**The volume per atom of crystals of four elements and the search for a match**

We want a crystal with a volume per atom of 13.7 Å³, to within 0.6 Å³, from a list of 10 crystals of four elements. The calculations, with MACE-MPA-0 in MACE 0.3.16, go one candidate at a time. We already know the mean atomic mass of all candidates. The table lists it.

```
candidate           mean atomic mass (u)
CsKTl2O2 (P-1)                       102
Li3TaTe2Se2 (Cc)                      77
RbPH2O4 (P2_1/c)                      23
LaScIn2O6 (P-6m2)                     51
BaCaNb2O6 (Pmm2)                      46
Zr2FePbO6 (P4/mmm)                    54
ScNb2InO8 (P2)                        39
AlGa2InAs4 (Cm)                       73
Ta2Nb3CN4 (P3m1)                      71
Sc2AlGaN4 (P4/mmm)                    30
```

In earlier results for crystals of four elements, the mean atomic mass and the volume per atom have mostly risen together, so that a higher mean atomic mass meant a larger volume per atom. The search follows this trend.

We start with Li3TaTe2Se2. Its volume per atom is 34.0 Å³. Too high, so we move to a lower mean atomic mass. The choice is RbPH2O4, whose mean atomic mass is 23 u, and its result is 14.2 Å³. This is close enough to the target of 13.7 Å³, so this crystal is the one the search was looking for, found after two runs.